The question was which of 11 crystals that contain silicon came to a band gap on the k-point mesh of 1.1 eV, within 0.1 eV. Candidates were calculated one after the other with PBE+U in VASP. Gaps under 0.1 eV are given as zero. Known from previous calculations, the volume per atom of the candidates was as follows.

```json
[
  {"candidate": "K2FeSi2O6", "structure": "C222_1", "volume per atom (Å³)": 15.59},
  {"candidate": "CoAu2SiO4", "structure": "Pc", "volume per atom (Å³)": 14.74},
  {"candidate": "GdAgSiO4", "structure": "Pnma", "volume per atom (Å³)": 14.45},
  {"candidate": "NaVSiO4", "structure": "Cmcm", "volume per atom (Å³)": 11.13},
  {"candidate": "BaVSi2O7", "structure": "Cmcm", "volume per atom (Å³)": 13.68},
  {"candidate": "EuY4Si2Ge2", "structure": "Cmce", "volume per atom (Å³)": 24.72},
  {"candidate": "KMnSiO4", "structure": "P1", "volume per atom (Å³)": 15.54},
  {"candidate": "RbCoSiO4", "structure": "Pnma", "volume per atom (Å³)": 16.49},
  {"candidate": "Co2Ag2Si2O7", "structure": "Ama2", "volume per atom (Å³)": 13.27},
  {"candidate": "Gd2Mo4Si5", "structure": "Ibam", "volume per atom (Å³)": 16.56},
  {"candidate": "Na2MnSiO5", "structure": "P4/nmm", "volume per atom (Å³)": 11.96}
]
```

The next candidate was chosen using earlier results for crystals that contain silicon, in which a larger volume per atom mostly came with a smaller band gap on the k-point mesh. Started with CoAu2SiO4, which gave 1.8 eV. Since the value was too high, the next candidate needed a larger volume per atom. Gd2Mo4Si5, at 16.56 Å³, was run and gave 0.0 eV. Linear estimate from the last two results: target at a volume per atom of about 15.45 Å³. Closest remaining candidate was KMnSiO4 (15.54 Å³). Result: 1.1 eV. Its result lay within the tolerance, so this was the crystal looked for. The search ended after three runs.